Thickness of a film with (110) faces as a control on the minimum direct gap of HgSe (zinc blende)

We want the minimum direct gap of HgSe (zinc blende) at 1.44 eV, within 0.03 eV. Calculations with HSE06 in VASP tell us which thickness of a film with (110) faces achieves this. The structures come from an earlier relaxation with PBEsol. We treat the settings as a discrete list: 6.6, 8.8, 10.9 and 13.1 Å. A run at any value outside this list is not possible.

We begin at 10.9 Å, which gives 1.01 eV. That is too low, and one run does not show which way to go, so we try 13.1 Å. It gives 0.90 eV. The last step goes the wrong way, so we try 6.6 Å, on the other side. It gives 1.45 eV. With this value inside the tolerance, the search is complete after three runs.